Adjustment of strain along [0001] under uniaxial stress to reach the required maximum zone-centre phonon frequency without LO shift of GdGa3O6 (R3)

Calculations with PBEsol in the unnamed plane-wave code were run to find the strain along [0001] under uniaxial stress that brought the maximum zone-centre phonon frequency without LO shift of GdGa3O6 (R3) to 660 cm⁻¹ within 1 cm⁻¹. Runs were possible only at -2.4, -1.2, 0, +1.2 and +2.4 %.

The starting point was 0 %. The result was 666 cm⁻¹.

Too high. A further run at -1.2 % was made to establish the direction and returned 672 cm⁻¹.

The last two runs, joined by a straight line, indicated about +1.2 %. At +1.2 %, the closest available, the result was 660 cm⁻¹.

This satisfied the target value, 660 cm⁻¹, within the tolerance. The search was stopped after three runs.